The question here is at which share of S replaced by P the lattice parameter a of Zn2CdSeS2 (Cm) reaches 15.034 Å, within 0.006 Å. Calculations with PET-OMat-S in UPET are used to answer it. Calculations are available only at the following settings: 0, 8.33, 12.5 and 25 %.

A first calculation at 25 % yields 15.226 Å. Starting at the limit of the range, the first run gave too high a value. The remaining settings all lie on one side of it. Of these, 8.33 % comes next. Its run gives 15.016 Å. The runs at 8.33 % and 25 % fall on either side of the target. A run at 12.5 %, between the two, gives 15.048 Å. Between 8.33 % and 12.5 % the result passes through 15.034 Å, but no available setting lies close enough to it. The best we can offer is 12.5 %, which gives 15.048 Å. If the results change linearly between the two settings, the target would be met at about 10.7 %.